Strain along [11-20] under uniaxial stress as a means of adjusting the density of HfBe2 (P6/mmm)

Calculations with PET-MAD-S 1.6 in UPET were used to find the strain along [11-20] under uniaxial stress at which HfBe2 (P6/mmm) has a density of 8.215 g/cm³, within 0.005 g/cm³. The calculations are limited to 0, +0.75, +1.5 and +2.25 %.

At 0 %, the first calculation gave 8.289 g/cm³. So far the result is too high. It is known that stretching a crystal usually lowers its density. The search therefore moves to +1.5 %. There the value is 8.218 g/cm³. This lies within the tolerance of the target value. No further runs are needed.